This section searches for the biaxial strain in the (001) plane at which BaSn2PbO6 (Amm2) has a minimum direct gap of 2.55 eV, within 0.02 eV. The runs use r2SCAN in the unnamed plane-wave code. At present, the runs are limited to -1, -0.5, 0, +0.5 and +1 %.

At 0 %, the starting run gives 2.50 eV. One run cannot show the direction, and this one came out too low. The next run, at −0.5 %, gives 2.56 eV. Since this lies within the tolerance of the target, no further runs are needed.